How the shear strain between [001] and [100] changes the mean nearest-neighbour distance of FeNi (P4/mmm)

We want the mean nearest-neighbour distance of FeNi (P4/mmm) to equal 2.4635 Å, within 0.0007 Å. The setting we vary is the shear strain between [001] and [100]. Each run is a PBEsol calculation in VASP. Keep in mind that only a few settings are available. They are 0, +1.12, +2.25 and +3.38 %.

We begin at 0 %. The first run gives 2.4672 Å. The first run sat at one end of the range of settings, and its result came out too high. That leaves settings on one side only. The next run, at +1.12 %, gives 2.4670 Å. The direction was correct, but the step was too small. So we try +3.38 %. The result is 2.4533 Å. Runs at +1.12 % and +3.38 % enclose the target. The next setting, +2.25 %, sits between them. It yields 2.4631 Å. This is within the tolerance. So the search stops here.